Which of 10 crystals of the WC type has a lattice parameter a of 2.93 Å, within 0.02 Å? We calculate the lattice parameter a with TPSS in VASP 6.6.1, one candidate at a time.

The table below lists the mean atomic mass of each candidate, which is already known.

```
candidate  mean atomic mass (u)
AlAg                      67.43
PbAs                     141.06
PbBi                     208.09
NbN                       53.46
WN                        98.92
InP                       72.90
TaN                       97.48
TiN                       30.94
VN                        32.47
PbSb                     164.48
```

For crystals of the WC type, a higher mean atomic mass mostly goes with a larger lattice parameter a, according to earlier results. This helps us decide which candidate to try.

1. Starting with InP, we get a lattice parameter a of 3.81 Å.
2. That is too high, so the next candidate should have a lower mean atomic mass: TiN, with 30.94 u. It gives 2.90 Å.
3. From a linear estimate based on the last two runs, the target should lie at a mean atomic mass near 32.32 u. The closest candidate left is VN, with 32.47 u. Its result is 2.73 Å.
4. The result for VN moved away from the target, against the rule of thumb. So the mean atomic mass is not all that counts. We continue the search. We need a higher result, which points to a higher mean atomic mass. AlAg, with 67.43 u, gives 2.92 Å.

That meets the target of 2.93 Å within the tolerance, so this is the crystal we wanted.